**Search over the share of Pd replaced by Pt for a target density of Pd4SiGe3 (I4mm)**

The aim of this part was to find the share of Pd replaced by Pt at which the density of Pd4SiGe3 (I4mm) reached 11.33 g/cm³, within 0.20 g/cm³. To answer this, calculations were run with r2SCAN in VASP. For this question, the available settings were 0, 25, 50, 75 and 100 %, and each run used one of these values.

I started at 100 %, which gave 13.59 g/cm³.
The value from the first run was too high, and that run had been made at one end of the range of settings. This left only settings on one side, and of these 75 % was run next, giving 12.47 g/cm³.
A linear estimate based on the last two runs gave about 50 %. The run at the nearest available setting, 50 %, gave 11.33 g/cm³.
The result was within the tolerance, and the search ended here after three runs.